### Dependence of the density of TaMoN (P4/nmm) on strain along [100] under uniaxial stress

For TaMoN (P4/nmm), the strain along [100] under uniaxial stress is sought at which the density equals 13.076 g/cm³ within 0.009 g/cm³. All runs use PET-MAD-S 1.6 in UPET. Of all possible settings, only -1.6, -0.8, 0, +0.8 and +1.6 % are covered by calculations.

A first calculation at 0 % returns 13.003 g/cm³. So far the result is too low, and stretching a crystal usually lowers its density. The search therefore moves to −0.8 %, which gives 13.047 g/cm³. The last two runs, joined by a straight line, point to roughly −1.33 %. −1.6 % is the closest setting available and yields 13.092 g/cm³. Between −1.6 % and −0.8 %, which are neighbours among the available settings, the result passes through 13.076 g/cm³, yet neither run lands within the tolerance. The search ends with −1.6 % as the closest, at 13.092 g/cm³. Interpolating linearly gives about −1.32 %.